**Setting biaxial strain in the (110) plane for a target mean nearest-neighbour distance in Fe (I4/mmm)**

Which biaxial strain in the (110) plane gives Fe (I4/mmm) a mean nearest-neighbour distance of 2.4061 Å? The tolerance is 0.0002 Å. Runs with PBEsol in GPAW 26.7.0 settle this. Only the settings -3.6, -2.4, -1.2 and 0 % are available for runs.

The search starts at −3.6 %. The value there is 2.3779 Å. It is known that stretching a crystal usually moves its atoms apart. The value reached so far is too low. The next run therefore uses −2.4 %. Its result is 2.4055 Å. The trend is right but incomplete. The run at −1.2 %, further along, gives 2.4061 Å. This lies within the tolerance, and the search ends.